Calculations with PW91 in Quantum ESPRESSO were run on 9 crystals of space group Pm, one at a time, to find one whose band gap reached 1.32 eV within 0.07 eV. Geometry: relaxed with PBE prior to the calculations recorded here.

Listed below is the mean atomic mass of each candidate, known in advance.

```
candidate     mean atomic mass (u)
Sc2AlGaIn2N6                  41.7
CoNi3Si4                      43.4
HfSiGe3SnN8                   46.8
PtIrSiGe                     122.0
Si2Ge3SnN8                    36.1
Al2GaInN4                     36.8
Hf2SiGe3N8                    51.1
SiGe3Sn2N8                    42.5
Lu2AlGaIn2N6                  63.4
```

Previous results for crystals of space group Pm had shown that the band gap was mostly smaller where the mean atomic mass was higher. This was used to pick candidates.

The search began with Hf2SiGe3N8. Result: 1.83 eV.

Since the value was too high, the next candidate needed a higher mean atomic mass. Lu2AlGaIn2N6, at 63.4 u, was run and gave 1.35 eV.

That matched the target of 1.32 eV within the tolerance, and the search among crystals stopped here.